Here's the question. At what pressure does the mean nearest-neighbour distance of AlB3N4 (Pmm2) reach 1.4920 Å, within 0.0009 Å? We answer it with PBE+D3(BJ) calculations in VASP 6.6.1. The choices are 0, 2, 4 and 8 GPa. Those are the only settings we can run.

At 0 GPa, the result is 1.5000 Å. That's our starting point. So far the value is too high. We know that pressure usually brings the atoms closer together. So the next setting is 2 GPa. It gives 1.4972 Å. Put a straight line through those two points. The target sits at roughly 5.7 GPa. We run 4 GPa, the nearest setting, and get 1.4947 Å. Draw a straight line through the last two runs. It hits the target at about 6.2 GPa. The nearest setting we can use is 8 GPa. There we get 1.4903 Å. So the search ends without a match. The target is 1.4920 Å. It sits between 4 GPa and 8 GPa. There is no setting between those two. The best we have is 8 GPa, which gives 1.4903 Å. A linear estimate puts the target at about 6.5 GPa.